The thickness of a film with (10-10) faces at which the work function of TaMo3N4 (P-3m1) attains 4.423 eV, within 0.010 eV, was located by means of WC calculations in SIESTA 5.4.2. Prior to these calculations, all structures were relaxed with PBEsol. Runs are available at 4.9, 7.4, 9.9 and 12.3 Å and at no other settings.

At 12.3 Å, the initial run gave a value of 4.507 eV. An extreme setting was used for the first run, and its value exceeded the target. The remaining candidates therefore all lay to one side of it. Moving to 7.4 Å gave 4.419 eV. With this value inside the tolerance, the search was concluded.